**Finding the biaxial strain in the (11-20) plane that gives Li3P (P6_3/mmc) a chosen mean nearest-neighbour distance**

My aim was to find the biaxial strain in the (11-20) plane for which the mean nearest-neighbour distance of Li3P (P6_3/mmc) comes to 2.486 Å with an accuracy of 0.001 Å. I did this with PBE in VASP. My calculations are limited to the settings 0, +0.5, +1 and +1.5 %.

I started at +1 % and got 2.494 Å. The value so far was too high. Since stretching a crystal usually moves its atoms apart, I moved to 0 %, which gave 2.480 Å.

A linear estimate from the last two runs put the target at about +0.43 %. I could not use that value exactly, so I ran +0.5 % instead and obtained 2.487 Å. The result is within the tolerance, which ended the search after three runs.